At which biaxial strain in the (001) plane does the minimum direct gap of Na3LiNb4O12 (C2) come to 5.785 eV, within 0.006 eV? This is determined below with HSE06@PBE in GPAW 26.7.0. The geometries used here had been obtained beforehand by relaxation with r2SCAN. The settings considered here are restricted to -1.5, -0.75, 0, +0.75 and +1.5 %.

A first calculation at 0 % gives 5.883 eV. The value is too high. To determine which way the setting should be changed, a further run is performed at +0.75 %, which gives 5.852 eV. A straight line through the last two runs reaches the target at about +2.37 %. The nearest available setting, +1.5 %, gives 5.786 eV. With this value, the target of 5.785 eV is met within the tolerance, so the search was ended after three runs.